Calculations with CHGNet 0.3.0+D3(BJ), run in the chgnet package, are used to find the share of S replaced by Cl that gives WMoS4 (P-6m2) a distance to the site's neighbours of 2.406 Å within 0.004 Å. Only the settings 0, 2.78, 6.25 and 25 % are available for runs.

The search begins at 25 %, with a result of 2.490 Å. The first value, obtained at the extreme setting, exceeds the target. Only one side is left open, and the next run, with 2.78 %, gives 2.488 Å. Going further in the same direction, to 0 %, gives 2.404 Å. This is within the tolerance, and the search ends here. By interpolation between the runs, the exact value of 2.406 Å corresponds to about 0.07 %.